Matching a required minimum direct gap within crystals that contain indium

Among 14 crystals that contain indium, the aim is to find one whose minimum direct gap equals 2.222 eV to within 0.090 eV. Candidates are calculated one after another with WC in SIESTA. The geometries had been optimized with r2SCAN prior to the calculations reported here.

For all candidates, the mean atomic mass is already available, as listed below.

| candidate | structure | mean atomic mass (u) |
|---|---|---|
| Ga2In2AsP3 | R3m | 67.12 |
| AlInO3 | R3c | 37.96 |
| Y2AlIn3N6 | Cm | 52.77 |
| Sc2GaInN4 | Cmmm | 41.31 |
| Al5InN6 | P2/m | 27.81 |
| YScInN3 | I4mm | 48.45 |
| Y3Sc2InN6 | P3m1 | 46.29 |
| In2BP3 | I-4m2 | 55.56 |
| Sc2AlInN4 | Cmmm | 35.97 |
| Sc4InN5 | I4/mmm | 36.47 |
| HfIn4Si2GeO14 | Cm | 45.03 |
| Sc3Ga2InN6 | P3m1 | 39.43 |
| Mg2VInO6 | Cc | 31.04 |
| AlGaInAs3 | Imm2 | 72.72 |

For crystals that contain indium, earlier results indicate that the mean atomic mass and the minimum direct gap mostly move in opposite directions: a higher mean atomic mass tends to accompany a smaller value of minimum direct gap. The choice of candidates follows this.

1. For Sc3Ga2InN6, the first candidate, the calculation gives 1.558 eV.
2. Too low a value calls for a lower mean atomic mass, so Al5InN6 (27.81 u) follows. It gives 3.533 eV.
3. From a linear estimate, the target corresponds to a mean atomic mass of about 35.52 u. The search continues with Sc2AlInN4, whose mean atomic mass of 35.97 u is nearest, and obtains 0.834 eV.
4. The last two results, joined by a straight line, point to a mean atomic mass of about 31.77 u. Mg2VInO6, with 31.04 u, is the closest remaining candidate and gives 2.195 eV.

The crystal therefore meets the requirement, and no further candidate is examined.